Finding a suitable mean nearest-neighbour distance among crystals of space group I4/mmm

We have 12 crystals of space group I4/mmm and want one with a mean nearest-neighbour distance of 2.55 Å, within 0.04 Å. The mean nearest-neighbour distance is calculated for one candidate at a time, with PET-MAD-S 1.6 using UPET 0.3.1. We start from the mean atomic mass, which is known for all candidates. It is listed here:

| candidate | mean atomic mass (u) |
|---|---|
| K2MgI4 | 87.2 |
| TiV2N3 | 32.0 |
| Zr3Ag | 95.4 |
| Co2Pt3Si10 | 65.6 |
| Li2InPb | 84.0 |
| CaAg3 | 90.9 |
| YNi2Si2 | 52.5 |
| AgAu2Sb2 | 149.1 |
| Bi2Cl5F | 76.8 |
| Zr2Ti3N5 | 39.6 |
| Ga2BC2 | 34.9 |
| Al | 27.0 |

The choice is guided by earlier results for crystals of space group I4/mmm. In these, a higher mean atomic mass mostly comes with a larger mean nearest-neighbour distance. The first candidate is Li2InPb, with a mean nearest-neighbour distance of 2.97 Å. This is too high, so a crystal with a lower mean atomic mass comes next: YNi2Si2, with 52.5 u. It gives 2.44 Å. A linear estimate from the two most recent results suggests a mean atomic mass of roughly 59.0 u. The closest candidate left is Co2Pt3Si10, at 65.6 u, which yields 2.37 Å. The rule of thumb does not hold for Co2Pt3Si10, whose result lies further from the target. Clearly more than the mean atomic mass counts here, and we continue. As the value falls short of the target, a crystal with a higher mean atomic mass is chosen next. This is Bi2Cl5F, at 76.8 u, and the result is 2.54 Å. This matches the target within the tolerance, so this crystal is the one we were looking for.